# Finding the strain along [0001] under uniaxial stress that gives Cu3SeS2 (P-6m2) a chosen density

At what strain along [0001] under uniaxial stress does the density of Cu3SeS2 (P-6m2) reach 5.42 g/cm³, to within 0.01 g/cm³? We answer this with calculations using PBEsol in VASP. The choice is restricted to -2.4, -1.2, 0, +1.2 and +2.4 %, since these are the only settings at which a run can be made.

Our first calculation is made at 0 %. It gives 5.34 g/cm³. So far the value is too low. Physics gives a clear hint here: stretching a crystal usually lowers its density. Following that hint, we move to −2.4 % and obtain 5.42 g/cm³. The run at −2.4 %, with 5.42 g/cm³, meets the target, and we stop after two runs.